At which share of Sb replaced by As does In4Sb3P (Pmm2) have a lattice parameter c of 6.34 Å? A deviation of up to 0.02 Å is accepted. The search uses PBEsol calculations run in VASP 6.6.1. No runs can be made at settings other than 0, 33.3, 66.7 and 100 %.

The search starts at 33.3 %. The result is 6.23 Å. The value falls short of the target. One result does not fix the direction. A second run at 66.7 % yields 6.13 Å. The target lies the other way. The run at 0 % gives 6.34 Å. The target of 6.34 Å is met within the tolerance. The search stops here.